Our target is a minimum direct gap of 7.001 eV for Si2N2O (Cmc2_1), within 0.010 eV. We vary the strain along [001] under uniaxial stress and calculate each setting with G0W0@PBE in VASP. All structures have already been relaxed with PBEsol, and we use them as they are. We restrict the search to -1, 0, +1 and +2 %, since the setup allows runs at these settings only.

At -1 %, the first calculation yields 7.160 eV. At the outermost setting the first run gives a value that is too high. The remaining candidates all lie on one side, and the next run, with 0 %, gives 7.090 eV. The last two runs define a straight line that meets the target at roughly +1.3 %. We take +1 %, the nearest available setting, and obtain 7.003 eV. This falls within the tolerance, which completes the search in three runs.